Runs with SevenNet-0 in SevenNet 0.13.0 determine at which share of La replaced by Y the lattice parameter c of La3NbO7 (Cmcm) comes to 7.538 Å, within 0.020 Å. Runs can be made at 0, 33.3, 66.7, 83.3 and 100 % and at no other settings.

The run at 0 % comes first and gives 7.852 Å. With the value of the first run too high at the extreme setting, the search can proceed in one direction only. It continues with 33.3 %, giving 7.777 Å.

The change went the right way but fell short, so the next run is at 66.7 %, giving 7.665 Å. The direction was right, the step too short. A run further on, at 100 %, gives 7.549 Å. With the target of 7.538 Å met within tolerance, no further run is needed. The search took four runs.